Using MACE-MPA-0 in MACE, we searched among 12 crystals that contain selenium for one whose density is 8.412 g/cm³, allowing a deviation of 0.200 g/cm³, and calculated the candidates one by one. Below, each candidate appears with its mean atomic mass, which was available from the outset.

```
candidate,structure,mean atomic mass (u)
Na3SbSeS3,R3m,46
LaScTa2Se8,Cm,98
CdCu2SnSe4,I-42m,84
ZnPbTeSe,R3m,120
Bi4TeSeO4,C2/m,111
CdAg2SiSe4,Ama2,84
Mg6Te2SeS3,Pmm2,48
Cd8Te5Se3,Pm,111
HgPb2Se3,Immm,142
AlGaIn2Se6,R3,80
NaLi3TiSe4,P-43m,45
TlNi2Se2,I4/mmm,96
```

Within crystals that contain selenium, earlier results show the mean atomic mass and the density rising together for the most part, with a higher mean atomic mass mostly meaning a higher density, and this informed the order of the search.

We began with ZnPbTeSe and obtained a density of 5.768 g/cm³.

As that fell short of the target, HgPb2Se3 followed, a crystal with a higher mean atomic mass (142 u), and it gave 8.379 g/cm³.

With this result the sought crystal had been found, and no further candidates were examined.